Which of 10 crystals of two elements has a band gap of 2.380 eV, within 0.100 eV? The band gap is calculated with HSE06 in VASP, one candidate at a time. Before these calculations, the structures had already been relaxed with rev-vdW-DF2. The following table lists the known mean atomic mass of each candidate:

| candidate | structure | mean atomic mass (u) |
|---|---|---|
| CoBr2 | CdI2 type | 72.91 |
| NiBr2 | R-3m | 72.83 |
| CrBr3 | R-3 | 72.93 |
| MoSe2 | P2_1/m | 84.63 |
| SnO | Cmc2_1 | 67.35 |
| GeH4 | C2/c | 15.33 |
| PtTe2 | CdI2 type | 150.09 |
| ZrSe2 | CdI2 type | 83.06 |
| CrTe2 | P-3m1 | 102.40 |
| GeC | P6_3/mmc | 42.32 |

Past calculations on crystals of two elements point to a trend. A higher mean atomic mass mostly comes with a smaller band gap. This guides the choice of candidates.

First up is CoBr2, with a result of 3.326 eV. This is above the target. A candidate with a higher mean atomic mass should help, and CrTe2 has one, at 102.40 u. Its result is 0.000 eV. A linear estimate from the last two results points to a mean atomic mass near 81.30 u. The closest remaining candidate is ZrSe2, with 83.06 u. Its result is 0.820 eV. The result is too low. The next pick is CrBr3, with a lower mean atomic mass of 72.93 u. It returns 2.893 eV. Here the search comes to an end. The results and the guiding rule suggest that the mean atomic mass of the wanted crystal lies between 72.93 u and 83.06 u. Every untried candidate lies outside that range. The best result, 2.893 eV, belonged to CrBr3. That closes the search after four runs.